The aim was to find the thickness of a film with (0001) faces at which the electron affinity of Al2O3 (R-3c) reached 1.686 eV, within 0.010 eV. This was done with PBE+D3(BJ) calculations in Quantum ESPRESSO. These calculations were based on structures that had earlier been relaxed with PBEsol. Only the settings 6.5, 8.7, 10.9 and 13 Å were available for the runs.

A first run was made at 8.7 Å and gave 1.744 eV. The value lay above the target, but one run did not indicate the direction of change. A second run at 10.9 Å gave 1.689 eV. Since this fell within the tolerance, the search stopped after two runs.